Tuning the volume per atom of Li3Fe3PdO8 (R-3m) by biaxial strain in the (0001) plane

Search over biaxial strain in the (0001) plane for Li3Fe3PdO8 (R-3m). Goal: volume per atom = 9.818 Å³ within 0.020 Å³. Runs: PBEsol, VASP. Runs are available only at -0.8, 0, +0.8 and +1.6 %.

Start at 0 %. Result: 9.708 Å³. The result is too low, and stretching a crystal usually gives it more volume. That points to +0.8 %, which was run next and gives 9.812 Å³. The result is close enough to 9.818 Å³. Search ends.